## MgFeB4 (P6/mmm): thickness of a film with (11-20) faces required for a target surface energy

Calculations with PBE in Quantum ESPRESSO 7.5 serve to find the thickness of a film with (11-20) faces at which the surface energy of MgFeB4 (P6/mmm) equals 1.77 J/m² within 0.01 J/m². No settings other than 4.5, 6, 7.5 and 9 Å were accessible to the calculations.

At 4.5 Å, the first run yields 2.09 J/m².

The value from the first run, made at an extreme setting, exceeds the target. With the search thus confined to one side, 6 Å follows and gives 1.84 J/m².

Continuing in the same direction, the run at 7.5 Å gives 1.80 J/m².

The last step went the right way but not far enough, so the next run is at 9 Å. It gives 1.77 J/m².

The result meets the target of 1.77 J/m² within the tolerance, so the search stops here.